# Required pressure for a given shortest interatomic distance of RuB2 (Pmmn)

The question is at which pressure the shortest interatomic distance of RuB2 (Pmmn) reaches 1.811 Å, within 0.001 Å. I answer it with PBEsol calculations in the unnamed code. I can run the calculation at 0, 0.3, 0.7, 1.5, 3, 5 and 7.5 GPa and at no other setting.

The first run, at 5 GPa, gives 1.803 Å.

It is known that pressure usually brings the atoms closer together. The value I have is too low, so I stepped to 1.5 GPa on the appropriate side and obtained 1.811 Å.

The result is within tolerance of the target, so no further runs are needed. Total: two runs.